The target is a density of 3.122 g/cm³ for V2O5 (Pmmn), within 0.010 g/cm³. To find the biaxial strain in the (100) plane that gives it, runs with PBE in SIESTA 5.4.2 were made. Runs are restricted to -1.5, 0, +1.5 and +3 %, and no intermediate settings can be computed.

The first run, at 0 %, gives 3.242 g/cm³.

It is known that stretching a crystal usually lowers its density. As the current value is too high, the next setting is +3 %, and it gives 3.116 g/cm³.

The target of 3.122 g/cm³ is met within the tolerance, and no further runs are needed.

By interpolation, the value of exactly 3.122 g/cm³ corresponds to about +2.86 %.